Finding the biaxial strain in the (100) plane at which Mg5HgTe2Se3S (Cm) reaches the wanted mean nearest-neighbour distance

Goal: the biaxial strain in the (100) plane at which the mean nearest-neighbour distance of Mg5HgTe2Se3S (Cm) reaches 2.5772 Å, within 0.0010 Å. Calculations with PBEsol in VASP answer this. Only the settings -2.4, -1.2, 0, +1.2 and +2.4 % are available for runs.

The first result, at 0 %, is 2.5834 Å.

It is known that stretching a crystal usually moves its atoms apart. With the value too high, the next setting is -1.2 %, and it gives 2.5765 Å.

This is close enough to the target, and the search ends after two runs.